**Matching a required mean nearest-neighbour distance within a set of crystals that contain vanadium**

We are looking for a mean nearest-neighbour distance of 2.046 Å, within 0.030 Å, among 9 crystals that contain vanadium. The mean nearest-neighbour distance is calculated for one crystal at a time, with PBEsol in Quantum ESPRESSO.

The table below gives the mean atomic mass of each candidate, which is known beforehand.

```json
[
  {"candidate": "Ta4NbVN6", "structure": "P-6", "mean atomic mass (u)": 79.31},
  {"candidate": "V3Sn", "structure": "Pm-3n", "mean atomic mass (u)": 67.88},
  {"candidate": "V4Mn4N", "structure": "Imm2", "mean atomic mass (u)": 48.61},
  {"candidate": "VWO4", "structure": "Pmn2_1", "mean atomic mass (u)": 49.80},
  {"candidate": "VN", "structure": "wurtzite", "mean atomic mass (u)": 32.47},
  {"candidate": "V2AlRe", "structure": "Heusler", "mean atomic mass (u)": 78.77},
  {"candidate": "VPbS2", "structure": "P6_3/mmc", "mean atomic mass (u)": 80.57},
  {"candidate": "V6FePd", "structure": "Pm-3", "mean atomic mass (u)": 58.49},
  {"candidate": "VMoO5", "structure": "I4mm", "mean atomic mass (u)": 32.41}
]
```

Earlier results for crystals that contain vanadium show that those with a higher mean atomic mass mostly have a larger mean nearest-neighbour distance. We use this to guide the choice.

Starting with V6FePd, we get 2.353 Å.

Too high a result points to a lower mean atomic mass, and VN, at 32.47 u, is calculated next, yielding 1.848 Å.

Since the result is too low, V4Mn4N comes next. Its mean atomic mass of 48.61 u is higher. The calculation gives 2.026 Å.

That matches the target of 2.046 Å, so the search ends with this crystal.